### Finding a target density of states near the Fermi level within crystals of space group P3m1

The search covers 14 crystals of space group P3m1. Goal: a density of states near the Fermi level of 0.133 states/eV per atom, within 0.030 states/eV per atom. Each candidate is run separately with PBEsol in the unnamed plane-wave code.

Earlier calculations give the volume per atom of each candidate:

| candidate | volume per atom (Å³) |
|---|---|
| AlCuIr | 13.392 |
| MgGeSbN | 20.471 |
| CuAuPd2 | 14.510 |
| AlB2AsP2 | 14.498 |
| CuAgIrRu | 13.973 |
| AlAg | 16.333 |
| TiNbSi | 16.764 |
| TaWMoC3 | 10.448 |
| V3Ga2WC2 | 11.959 |
| InB2SbP2 | 17.889 |
| Ge3Pb2C | 24.134 |
| NiAuPdSn | 17.702 |
| AuPdSiSb | 19.156 |
| Ta2VMoC2 | 12.547 |

For crystals of space group P3m1, a larger volume per atom has mostly come with a lower density of states near the Fermi level in earlier results, and the choice uses this.

V3Ga2WC2 comes first, with a density of states near the Fermi level of 0.557 states/eV per atom. Above target, so MgGeSbN is chosen for its larger volume per atom of 20.471 Å³. It yields 0.098 states/eV per atom. A straight line through the last two results puts the target at a volume per atom of about 19.822 Å³. Closest among those left is AuPdSiSb (19.156 Å³), which gives 0.397 states/eV per atom. No match was found. Given the rule that guided the search and the values found so far, the volume per atom of the wanted crystal should fall between 19.156 Å³ and 20.471 Å³. Every untried candidate lies outside that range. The nearest value came from MgGeSbN, at 0.098 states/eV per atom.